### Screening films with (100) faces for a target ionisation energy

Among 10 films with (100) faces, the aim is an ionisation energy of 8.595 eV within 0.200 eV. Candidates are calculated one after another with PBE in CP2K 2026.2. The crystal structures were relaxed with PBEsol before these calculations.

Earlier calculations give the following values of band gap for the candidates.

| candidate | crystal structure | film | band gap (eV) |
|---|---|---|---|
| Al2O3(100) | C2/m | 17.2 Å | 4.4 |
| SnSiO4(100) | Pmn2_1 | 8.9 Å | 0.4 |
| Ca4SbAsO(100) | I4mm | 4.6 Å | 1.2 |
| Cd2Hg3Te3Se2(100) | Imm2 | 9.0 Å | 0.9 |
| GeO2(100) | P4_2/mnm | 8.8 Å | 2.1 |
| Cs2NF(100) | Imm2 | 7.4 Å | 0.7 |
| In3As2N(100) | Imm2 | 4.0 Å | 1.6 |
| YSc2InN4(100) | I-4m2 | 6.9 Å | 0.9 |
| Al2B3N5(100) | C2 | 9.4 Å | 3.5 |
| ZrSiO4(100) | I4_1/amd | 9.9 Å | 4.3 |

Since earlier results for films with (100) faces show a higher ionisation energy mostly where the band gap is larger, the candidates are chosen with this in mind.

For SnSiO4(100), the first candidate, the result is 6.394 eV.

Too low. Moving to a larger band gap, the next choice is GeO2(100) (2.1 eV), which yields 8.531 eV.

This is the crystal that was looked for, and the search ends here.